I looked for a density of 11.058 g/cm³, within 0.200 g/cm³, among 13 crystals that contain nickel. Each candidate was calculated in turn, using PET-OMAD-S in UPET. For guidance I used the mean atomic mass, which is known for all of them:

| candidate | mean atomic mass (u) |
|---|---|
| Ti3Ni (R-3m) | 51 |
| CdNiO4 (Imma) | 39 |
| TiNi2RuSi8 (Cmmm) | 41 |
| NiO (P4_2/mmc) | 37 |
| LaMgNi4 (F-43m) | 66 |
| NiRu5Si3Ge3 (Imm2) | 72 |
| HfNi4Sn (F-43m) | 89 |
| Al3Ni2 (P-3m1) | 40 |
| NiPd4Pt3Si8 (Pm) | 81 |
| Sc2AlNi3 (P-3m1) | 49 |
| NiPtSi2 (Pm) | 77 |
| Co2NiSi6 (I4/mmm) | 38 |
| Ca2Ni2O5 (P4/mmm) | 31 |

The choice follows a trend seen for crystals that contain nickel: where the mean atomic mass is higher, the density is mostly higher too.

First up was CdNiO4. The result was 4.500 g/cm³. Too low. Next was HfNi4Sn, with a higher mean atomic mass of 89 u. The result was 11.154 g/cm³. That matches 11.058 g/cm³ within the tolerance. This is the one. It took two runs.